### A search among crystals of space group Fmmm for a chosen transverse speed of sound

Calculations with PET-MAD-S 1.6 in UPET were made, one candidate at a time, to find which of 14 crystals of space group Fmmm reached a transverse speed of sound of 1.2 km/s, within 0.1 km/s.

Values of the volume per atom for all candidates came from earlier calculations and are shown below.

```
candidate   volume per atom (Å³)
Sc2AlIn3N6                11.502
Cs2Pd2PtS4                27.207
Ta2Mo                     17.216
W3Mo2Si10                 13.309
CdSi4                     18.841
Hf2Te2H3F                 22.086
WMo2                      15.873
Nb2W3                     16.733
Hf2Te2HF3                 23.440
NbMo2                     16.445
NbW6                      16.224
AgSi4                     17.861
Cs2Pt3S4                  27.561
NbMo4                     16.190
```

Among crystals of space group Fmmm, earlier results had shown that a larger volume per atom was mostly accompanied by a lower transverse speed of sound. I used this to choose the next candidate.

The calculation for Ta2Mo, the first candidate, gave 2.0 km/s. To bring the value down, the search moved to a larger volume per atom: Hf2Te2H3F, with 22.086 Å³, gave 2.1 km/s. For Hf2Te2H3F the result went the wrong way, which showed that the volume per atom alone did not determine the outcome. The search was nevertheless continued. As the result lay above the target, Cs2Pd2PtS4 was taken next for its larger volume per atom of 27.207 Å³, and it gave 1.4 km/s. The value exceeded the target, and Cs2Pt3S4, whose volume per atom of 27.561 Å³ was larger, was calculated next. It gave 1.3 km/s. This crystal therefore matched the target of 1.2 km/s, and the search was complete after four runs.